Target: a pressure of 1.4 GPa for Lu (hcp), with a tolerance of 0.1 GPa. The setting to vary is the uniaxial strain along z, and the calculations use PBE in the unnamed plane-wave code. We can only run the calculations at -3, -2.5, -2, -1.5, -1, -0.5, +0.5, +1, +1.5, +2, +2.5 and +3 %.

First setting: -1.5 %. Result: 0.7 GPa. Our value is too low, and stretching a crystal lowers the pressure in it. The search therefore moves to -3 %, where we get 1.5 GPa. The value lies within the tolerance of the target, so no further runs are needed.